Choosing the biaxial strain in the (100) plane that gives Mg3AsP (Cmme) a target minimum direct gap

The minimum direct gap of Mg3AsP (Cmme) is to be brought to 0.757 eV, within 0.009 eV, by choosing the biaxial strain in the (100) plane. Calculations use PBE in VASP 6.6.1. Only the settings -3, -2, -1 and 0 % are available for calculation.

Run 1 is at 0 % and gives 0.673 eV. At the starting setting, which lies at one end of the range, the value came out too low. All remaining candidates lie on one side of this setting. Of these, -2 % was run next. Its result is 0.831 eV. A linear estimate gives about -1.1 %. The nearest setting that can be used is -1 %. It gives 0.751 eV. This is within the tolerance. The search is complete.